### Tuning the density of Al2In4Sb3P3 (Cm) by biaxial strain in the (001) plane

For Al2In4Sb3P3 (Cm), the biaxial strain in the (001) plane is sought at which the density equals 4.832 g/cm³ within a tolerance of 0.010 g/cm³. The density is calculated with PBEsol using the unnamed plane-wave code. Calculations are available only at -1.5, 0, +1.5 and +3 %.

At -1.5 %, the starting point, the calculation gives 4.926 g/cm³. The value obtained so far is too high. Since stretching a crystal usually lowers its density, the next setting is +1.5 %, which gives 4.736 g/cm³. A straight line through the last two runs reaches the target at about 0.0 %. The nearest available setting lies at 0 %, where the result is 4.831 g/cm³. With this result inside the tolerance, the search is complete after three runs.